At what pressure does the mean nearest-neighbour distance of CaHfAl2O6 (R32) reach 1.918 Å, within 0.002 Å? Calculations with PBEsol in GPAW 26.7.0 are used to answer this. Calculations are available only at 0, 3, 6, 9 and 12 GPa.

At 0 GPa, the first run yields 1.935 Å.

The value so far is too high. Since pressure usually brings the atoms closer together, the next setting is 3 GPa, which gives 1.927 Å.

A straight line through the last two runs reaches the target at about 6.4 GPa. The nearest available setting is 6 GPa, which gives 1.918 Å.

This run is within the tolerance, and the search concludes after three runs.